The aim was to find the pressure for which K6ZnSe4 (P6_3mc) has a mean nearest-neighbour distance of 2.97 Å, to a tolerance of 0.01 Å. Calculations were carried out with PBE in VASP 6.6.1. Runs are available at 0, 0.5, 1 and 1.5 GPa and at no other settings.

The first calculation, at 1 GPa, gave 2.93 Å.

The current result was too low, and given that pressure usually brings the atoms closer together, the appropriate next setting was 0 GPa. This run returned 2.97 Å.

The result is within the tolerance, and no further runs were needed. In total the search took two runs.